Screening crystals that contain germanium by maximum zone-centre phonon frequency without LO shift

A maximum zone-centre phonon frequency without LO shift of 373 cm⁻¹, within 20 cm⁻¹, is sought among 11 crystals that contain germanium. The maximum zone-centre phonon frequency without LO shift of each candidate is obtained separately from a PET-OMAD-S calculation in UPET 0.3.1.

For each candidate the mean nearest-neighbour distance is already known from earlier calculations, and these values are collected in the following table.

```
candidate    structure  mean nearest-neighbour distance (Å)
Mg2Ge2N3Cl3         R3                               2.0997
CaLaCu4Ge4        C2/m                               2.5677
Si3Ge5Sn2          R3m                               2.4413
Ge11Sn            P3m1                               2.4767
HfSi5Ge6         P-4m2                               2.4162
HgGeAsN           P3m1                               2.0973
Ca2LiGe          F-43m                               3.0995
Ge2Pb3C          I-4m2                               2.5485
Ge2SnN4           Imma                               1.9594
SiGe5P8             Pm                               2.3143
GePb4C            P3m1                               2.6115
```

Within crystals that contain germanium, previous results suggest that a larger mean nearest-neighbour distance usually comes with a lower maximum zone-centre phonon frequency without LO shift, so the mean nearest-neighbour distance serves as a guide.

The first candidate is Ge2SnN4, with a calculated maximum zone-centre phonon frequency without LO shift of 770 cm⁻¹.

As the result is too high, the search moves to a larger mean nearest-neighbour distance and takes CaLaCu4Ge4 (2.5677 Å), which comes out at 235 cm⁻¹.

The last two results, taken on a straight line, point to a mean nearest-neighbour distance of about 2.4108 Å, so HfSi5Ge6 is chosen, whose mean nearest-neighbour distance of 2.4162 Å is closest among those left. It gives 395 cm⁻¹.

By a linear estimate from the last two results, the target corresponds to a mean nearest-neighbour distance near 2.4370 Å. The closest remaining candidate is Si3Ge5Sn2 (2.4413 Å), which yields 377 cm⁻¹.

This result lies within the tolerance, and the crystal is the one sought.